The search runs over 9 crystals of space group I4mm. The target basal-plane product of resistivity and mean free path is 4.8 ×10⁻¹⁶ Ω m², within 0.7 ×10⁻¹⁶ Ω m². One candidate at a time gets a PBEsol calculation in VASP.

The table below lists the volume per atom for each candidate. These values come from earlier calculations.

| candidate | volume per atom (Å³) |
|---|---|
| CoNiRu | 11.36 |
| TiTa2SiC2 | 13.38 |
| TiTaNbC3 | 10.67 |
| AlCoAg | 13.39 |
| FeCoNi | 10.65 |
| FeCoPd | 12.34 |
| MgGa3Pt | 17.53 |
| FeCoPt | 12.42 |
| LaRhPb3 | 26.90 |

Among crystals of space group I4mm, earlier results link the two properties. A larger volume per atom mostly comes with a larger basal-plane product of resistivity and mean free path. That guides the next choice. We calculate LaRhPb3 first and get 27.0 ×10⁻¹⁶ Ω m². Above target. We go to FeCoPt, with its smaller volume per atom of 12.42 Å³, and get 5.9 ×10⁻¹⁶ Ω m². The last two results define a straight line. That line reaches the target near a volume per atom of 11.67 Å³. So we take CoNiRu, at 11.36 Å³, and get 4.5 ×10⁻¹⁶ Ω m². CoNiRu meets the target. It gives 4.5 ×10⁻¹⁶ Ω m². The search took three runs.